We look for the strain along [100] under uniaxial stress at which Ti2SiGe (Pmmm) has a volume per atom of 15.29 Å³, within 0.01 Å³, and run PBEsol calculations in CP2K 2026.2 to find it. A run is possible at -0.8, 0, +0.8 and +1.6 %, and at no setting in between or beyond.

The search begins at 0 %, which gives 15.23 Å³. The current value is too low, and stretching a crystal usually gives it more volume. The search therefore continues with +0.8 %, where it finds 15.26 Å³. A linear estimate from the last two runs puts the target near +1.60 %. We run at +1.6 %, the closest setting available, and obtain 15.29 Å³. That matches the target of 15.29 Å³ within the tolerance, and the search ends after three runs.